## Candidate selection for a required formation energy among crystals of space group Cmmm

We require a crystal, from 13 crystals of space group Cmmm, whose formation energy is 0.462 eV/atom (tolerance 0.100 eV/atom). Each candidate is calculated in turn with Quantum ESPRESSO at the PBEsol level.

Values of mean nearest-neighbour distance from earlier calculations are available for all candidates and are given here.

\begin{tabular}{lr}
\hline
candidate & mean nearest-neighbour distance (Å) \\
\hline
VSnO4 & 1.94 \\
HfSnS4 & 2.50 \\
Fe2CoPd & 2.57 \\
IrRu & 2.66 \\
TaNb2N3 & 2.17 \\
La4NiO8 & 2.09 \\
TiGeO4 & 1.91 \\
ZrHfO4 & 2.09 \\
Cd2PbS3 & 2.62 \\
NbCo2Mo & 2.62 \\
Al3Pt5 & 2.60 \\
AlGaIn2N4 & 2.09 \\
Al4Ni3Ag & 2.52 \\
\hline
\end{tabular}

The selection draws on earlier results for crystals of space group Cmmm, in which a larger mean nearest-neighbour distance has mostly been accompanied by a higher formation energy.

The first candidate is Cd2PbS3, with a formation energy of −0.288 eV/atom. This is below the target, so a crystal with a larger mean nearest-neighbour distance was chosen next: IrRu, whose mean nearest-neighbour distance is 2.66 Å. It gives 0.468 eV/atom. This is the crystal sought, and the search ends after two runs.